The question is which pressure gives Pt (fcc) a density of 21.85 g/cm³, within 0.05 g/cm³. It is answered by calculations with PBEsol, carried out in Quantum ESPRESSO. Calculations are available only at the following settings: 0, 4, 8 and 16 GPa.

The first setting tried is 0 GPa, and the value there is 21.59 g/cm³.

It is known that pressure raises the density. With the current value too low, the next run therefore uses 8 GPa and returns 22.16 g/cm³.

The last two runs, joined by a straight line, point to about 3.6 GPa. The nearest setting that can be used is 4 GPa, giving 21.88 g/cm³.

This is within the tolerance, and the search ends after three runs.